**Selecting a crystal by minimum direct gap from films that contain selenium**

The task is to find, among 12 films that contain selenium, one with a minimum direct gap of 2.35 eV within 0.08 eV. Candidates are calculated one by one with PBEsol in VASP 6.6.1.

The following table lists the mean nearest-neighbour distance for every candidate, taken from earlier calculations.

| candidate | crystal structure | film | mean nearest-neighbour distance (Å) |
|---|---|---|---|
| NaLiSb2Se4(010) | Cm | 11.5 Å | 2.6192 |
| MgZn3Se2S2(11-20) | P3m1 | 9.8 Å | 2.3527 |
| Be4CdSe2S3(11-20) | R3m | 5.4 Å | 2.1101 |
| Pb5Te2Se3(100) | C2/m | 12.7 Å | 2.9056 |
| Pb4Te2SeS(010) | C2/m | 11.0 Å | 2.9390 |
| Cd3TeSe2(110) | Cmc2_1 | 4.3 Å | 2.6012 |
| ZnHgTeSe(11-20) | P3m1 | 8.6 Å | 2.5037 |
| Zn4SeS3(11-20) | P3m1 | 9.6 Å | 2.2932 |
| ZnHgSeS(11-20) | P3m1 | 6.0 Å | 2.3770 |
| CdCu2GeSe4(100) | I-42m | 14.3 Å | 2.3715 |
| Pb6SeS5(10-10) | P-3m1 | 10.9 Å | 2.7558 |
| Cd2Pb3Te4Se(11-20) | R-3m | 4.4 Å | 2.8244 |

The search is guided by a trend seen in earlier results for films that contain selenium: where the mean nearest-neighbour distance is larger, the minimum direct gap is mostly smaller. The first candidate is Cd2Pb3Te4Se(11-20), with a minimum direct gap of 1.11 eV. Too low, so the search moves to a smaller mean nearest-neighbour distance. The choice is ZnHgSeS(11-20), with 2.3770 Å, which gives 1.60 eV. The value is too low. With a smaller mean nearest-neighbour distance of 2.1101 Å, Be4CdSe2S3(11-20) is next and gives 2.35 eV. This is the crystal that was looked for, and the search stops here.